**Setting the Fermi velocity of VC (rock salt) by biaxial strain in the (001) plane**

Target: a Fermi velocity of 4.591 ×10⁵ m/s for VC (rock salt), within 0.010 ×10⁵ m/s. Setting: biaxial strain in the (001) plane. Method: LDA in Elk 10.4.9. Structure relaxation was done separately, with PBEsol, ahead of the calculations reported here. The available settings are limited to -1.6, -0.8, 0, +0.8 and +1.6 %.

The first run, at 0 %, gives 4.730 ×10⁵ m/s.

That is above the target, and a single run does not show which way to move, so a second run is made at +0.8 %. It gives 4.660 ×10⁵ m/s.

Using a straight line through the two latest runs, the estimate is about +1.59 %. The nearest setting available is +1.6 %. Result: 4.590 ×10⁵ m/s.

This is close enough to 4.591 ×10⁵ m/s, and the search ends.